At what biaxial strain in the (010) plane does the density of TiSi2 (Fddd) reach 4.25 g/cm³, to within 0.01 g/cm³? We answer this with calculations using PBE in VASP 6.6.1. Runs are available at -2.4, -1.6, -0.8 and 0 % only, so the answer must be sought among these settings.

The first run, at 0 %, gives 4.06 g/cm³. It is known that stretching a crystal usually lowers its density. With the present result too low, that points us towards −0.8 %, and the calculation there gives 4.13 g/cm³.

The straight line through the last pair of points crosses the target at about −2.17 %, so the next run is at −2.4 %, the nearest setting. It yields 4.25 g/cm³. We are within the tolerance, so the search is complete.